# Choice of share of Zn replaced by Cd to reach a specified Young's modulus for Mg3Zn5S8 (Pm)

For Mg3Zn5S8 (Pm), the share of Zn replaced by Cd is sought at which the Young's modulus equals 44.70 GPa within 0.70 GPa. The search uses PET-OMAD-S+D3(BJ) as implemented in UPET. The set of permitted settings is limited to 20, 60, 80 and 100 %, and any run must use one of these.

A first calculation at 80 % returns 46.06 GPa. This is above the target, and a single run does not show which way to move, so a second run is made at 100 %. It gives 42.77 GPa. The target of 44.70 GPa falls between the results for 80 % and 100 %, two neighbouring settings, and outside the tolerance of both. The search therefore closes with no setting found. The nearest result is 46.06 GPa, from 80 %, and a straight-line estimate places the target at about 88 %.